## Search over share of Si replaced by V for a chosen volume per atom of ZrRuSi (P-62m)

Target for ZrRuSi (P-62m): a volume per atom of 16.91 Å³, within 0.04 Å³. I vary the share of Si replaced by V and calculate each setting with PBE in the unnamed plane-wave code. Runs are possible at 0, 33.3, 66.7 and 100 % only, so I have to work with those points.

Run 1, at 66.7 %, gives 16.61 Å³. This falls short of the target. I do not yet know the direction, so the second run is at 33.3 %. Result: 16.31 Å³. That went the wrong way, so I try 100 %, on the other side. It gives 16.90 Å³. That is inside the tolerance, and I need no further runs.